I searched for the thickness of a film with (11-20) faces that gave MgCdTe2 (R3m) an electron affinity of 3.737 eV within 0.010 eV, calculating each setting with PBE in VASP 6.6.1. Only the settings 7, 9.3, 11.6 and 13.9 Å were available for runs, so I could not check anything in between.

At 11.6 Å, the first result was 3.804 eV. Too high, and one point was not enough to know the direction. A second run at 7 Å gave 3.645 eV.

The target was bracketed by the runs at 7 Å and 11.6 Å. A run at 9.3 Å, between those, gave 3.731 eV. That matched the target of 3.737 eV within the tolerance, so I stopped.